**Search among single layers for a target electron affinity**

Sought: one of 16 single layers with an electron affinity of 4.710 eV, within 0.080 eV. Candidates are calculated one at a time with PBE in SIESTA. The crystal structures had been relaxed with PBEsol before these calculations. Earlier calculations provide the band gap listed below for each candidate.

| candidate | band gap (eV) |
|---|---|
| TiCrCl6 | 0.166 |
| CrClO | 0.722 |
| TaNbSe2S2I4 | 1.414 |
| Hf2TiSe6 | 0.000 |
| PtSe2 | 1.498 |
| Zr3PtSe8 | 0.280 |
| ZrPt3Se8 | 0.548 |
| PbP | 0.710 |
| PbSe | 1.273 |
| Zr3TeS5 | 0.683 |
| Zr2Hf4Se11S | 0.498 |
| Ga3In3Se4S2 | 1.965 |
| ZrSe2 | 0.446 |
| SnPbSe2 | 0.962 |
| InClO | 2.853 |
| ZrPtSe4 | 0.153 |

Within single layers, earlier results show band gap and electron affinity mostly moving in opposite directions, a larger band gap with a smaller electron affinity. This guides the search.

The search starts with ZrPt3Se8, which gives 4.935 eV. This is too high, so the next candidate has a larger band gap: CrClO, with 0.722 eV. It gives 4.751 eV. The result is within the tolerance. This crystal is the one sought, found after two runs.